At what strain along [010] under uniaxial stress does the uniaxial stress of HCl (Cmc2_1) come to 0.187 GPa, within 0.020 GPa? To find out, calculations were run with r2SCAN+D3(BJ) in GPAW 26.7.0. Calculations are available only at the settings -2.4, -1.2, +1.2 and +2.4 %.

The initial run is made at -1.2 % and gives -0.099 GPa. It is established that more stretching needs more tensile stress. Since the value so far is too low, the search moved to +2.4 %, where the calculation gave 0.197 GPa. Since this value is within the tolerance of the target value, no further runs are needed. An interpolation between the calculated points places the exact value of 0.187 GPa at roughly +2.28 %.